The aim here is to find the biaxial strain in the (0001) plane at which the volume per atom of AlBN2 (R3m) reaches 8.380 Å³ within 0.030 Å³, using PBEsol calculations in Quantum ESPRESSO 7.5. Runs are available at -1.5, 0, +1.5 and +3 % and at no other settings, which means the setting in question can only be one of these.

A first calculation at 0 % yields 8.167 Å³. It is known that stretching a crystal usually gives it more volume. With the current value too low, this pointed the search toward +3 %, and the run there gave 8.593 Å³. A linear estimate from the last two results places the target near +1.5 %. The closest setting available is +1.5 %, where the value is 8.379 Å³. The result is within the tolerance of the target, which concludes the search.